Screening crystals of space group Pmn2_1 for a wanted value of band gap

Here I look among 12 crystals of space group Pmn2_1 for one with a band gap of 2.807 eV within 0.200 eV, calculating each candidate in turn with G0W0@PBE in VASP 6.6.1. I did not relax the structures again, as this had been done beforehand with PBEsol.

The mean atomic mass of each candidate is already known and listed below.

```
candidate  mean atomic mass (u)
AlBN2                        16
FeTeS                        72
Al2SeS                       41
OsSnTe                      146
GaInAsP                      73
ScHO2                        19
OsSnO                       108
OsSnSe                      129
OsSnS                       114
Si3Ge                        39
SiGe3                        61
LiBiTeSe                    106
```

In earlier results for crystals of space group Pmn2_1, the band gap is mostly smaller when the mean atomic mass is higher. This tells me which candidate to try.

1. I start with AlBN2, whose band gap comes out as 5.619 eV.
2. To bring the value down I need a higher mean atomic mass, so I calculate FeTeS (72 u) and find 0.711 eV.
3. Linear estimate: a mean atomic mass of about 48 u. Among the remaining crystals Al2SeS is closest, with 41 u, and I find 2.736 eV.

This is the crystal I was looking for, found after three runs.